Search over 13 crystals of three elements for an effective electron mass of 0.58 mₑ, to within 0.02 mₑ. Calculations: r2SCAN in the unnamed plane-wave code, one crystal at a time.

Previously calculated minimum direct gap per candidate:

| candidate | minimum direct gap (eV) |
|---|---|
| ZrSi3C4 (P3m1) | 1.14 |
| GeSnO4 (P-6m2) | 2.86 |
| Cd5Se4S (R3m) | 1.05 |
| AlIn3P4 (P-43m) | 1.69 |
| W3MoO12 (P4) | 1.15 |
| Zr3HfO8 (I4/mmm) | 3.93 |
| Ca2Ge3O8 (C2/m) | 4.23 |
| TlAgTe (Pnma) | 0.98 |
| K2WO4 (C2/m) | 5.44 |
| ZnCd2Te3 (Imm2) | 1.28 |
| YAlO3 (cubic perovskite) | 4.02 |
| SrZrO3 (P6_3/mmc) | 3.91 |
| SrZn2O3 (Immm) | 2.53 |

For crystals of three elements, a larger minimum direct gap has mostly gone with a larger effective electron mass in earlier results. This guides the choice here. Run 1: ZnCd2Te3, with an effective electron mass of 0.10 mₑ. The value is too low, so the next pick has a larger minimum direct gap. YAlO3, with 4.02 eV, gives 0.47 mₑ. Result below target. Next candidate Ca2Ge3O8, whose minimum direct gap of 4.23 eV is larger. It gives 0.39 mₑ. Against the rule of thumb, Ca2Ge3O8 ends up further from the target. Evidently the minimum direct gap alone does not decide it. Continuing the search. Result below target. Next candidate K2WO4, whose minimum direct gap of 5.44 eV is larger. It gives 0.59 mₑ. Match found: this is the crystal that was looked for. Search closed.